**Finding the right biaxial strain in the (100) plane for a chosen strain normal to the plane in MgCoO2 (Cm)**

We look for the biaxial strain in the (100) plane that gives MgCoO2 (Cm) a strain normal to the plane of 1.271 %, within 0.100 %. Each run is a rigid-ion Morse calculation in LAMMPS. Runs were possible at a fixed set of settings only. These were -1, -0.5, +0.5 and +1 %.

The search begins at +1 %, with a result of −1.224 %. It is known that a crystal that is stretched in a plane usually gets thinner across it. With the value too low, the search turns to +0.5 %. The result there is −0.613 %. A straight line through the last two runs hits the target at about −1.04 %. The nearest available setting is −1 %. It gives 1.234 %. That meets the target of 1.271 %, so the search is over.

Below is a list of every run, from first to last.

| strain (%) | normal strain (%) |
|---|---|
| 1 | −1.224 |
| 0.5 | −0.613 |
| −1 | 1.234 |